At which shear strain between [110] and [001] does the Fermi velocity of Ir (fcc) come to 7.420 ×10⁵ m/s, within 0.007 ×10⁵ m/s? We settle this by calculations with r2SCAN-L in VASP 6.6.1. Calculations are available only at the following settings: 0, +1.5, +3 and +4.5 %.

Starting at 0 %, the result is 7.444 ×10⁵ m/s.

Starting at the limit of the range, the first run gave too high a value. The remaining settings all lie on one side of it. Of these, +1.5 % comes next. Its run gives 7.423 ×10⁵ m/s.

This is close enough to 7.420 ×10⁵ m/s to end the search, which took two runs in total.